Locating the share of Os replaced by Ni at which AlOs (CsCl type) reaches a target linear thermal expansion coefficient at 300 K

The aim is to find the share of Os replaced by Ni that brings the linear thermal expansion coefficient at 300 K of AlOs (CsCl type) to 10.5 ×10⁻⁶/K, within 0.3 ×10⁻⁶/K. We answer this with PET-OMAD-S in UPET 0.3.1. The available settings are limited to 0, 25, 50, 75 and 100 %.

The search begins at 50 %, which gives 8.7 ×10⁻⁶/K. This is too low, and a single run does not show which way to go, so we add a run at 75 %. It gives 10.6 ×10⁻⁶/K. The search therefore ends after two runs, since the result falls within the tolerance. An interpolation between the runs places exactly 10.5 ×10⁻⁶/K at about 73.7 %.